## A target maximum zone-centre phonon frequency without LO shift among crystals that contain silicon

Among 14 crystals that contain silicon, one with a maximum zone-centre phonon frequency without LO shift of 802 cm⁻¹ is sought, within 20 cm⁻¹. The candidates are calculated one by one with MACE-MPA-0 in MACE. The following values of the mean nearest-neighbour distance were calculated earlier. There is one per candidate.

| candidate | structure | mean nearest-neighbour distance (Å) |
|---|---|---|
| Zr2HfNiSi4 | Pm | 2.48 |
| NbSi4C5 | Imm2 | 1.92 |
| VMoSi | half-Heusler | 2.52 |
| Zr2Si3O10 | Imm2 | 1.71 |
| NiPd3Si4 | R3 | 2.43 |
| PtRu3Si3Ge | Pm | 2.45 |
| Ir3SiO8 | Immm | 1.88 |
| ZrSi4Ge2C3 | P3m1 | 2.12 |
| Ni3PdSi8 | P4/mmm | 2.37 |
| Si10GePb | Cm | 2.39 |
| BaGaNi2Si | I4mm | 2.54 |
| La4Si3O12 | R-3 | 1.92 |
| Ni3Si2Ge | Pmmn | 2.37 |
| ZrTaCo4Si4 | C2/m | 2.33 |

For crystals that contain silicon, earlier data link mean nearest-neighbour distance and maximum zone-centre phonon frequency without LO shift in opposite directions. A larger mean nearest-neighbour distance mostly comes with a lower maximum zone-centre phonon frequency without LO shift. The search follows this link.

For Zr2Si3O10, the first candidate, the maximum zone-centre phonon frequency without LO shift is 1025 cm⁻¹. The value is too high. The next crystal, La4Si3O12, has a larger mean nearest-neighbour distance of 1.92 Å. The result is 799 cm⁻¹. This crystal is the one that was searched for.